# Setting the share of Ga replaced by Al to reach a wanted refractive index at 193 nm for Ga2TeSeS (Cc)

In this exercise we ask at which share of Ga replaced by Al the refractive index at 193 nm of Ga2TeSeS (Cc) reaches 2.40, within 0.01. We answer it with HSE06 calculations in VASP. For this exercise, a calculation can be done at 0, 50, 75 and 100 %, but not in between or beyond these values.

Run one is at 50 % and yields 2.52. We are above the target and need a second point to find the direction. At 0 %, the result is 2.40. That is close enough to the target of 2.40, and we can stop.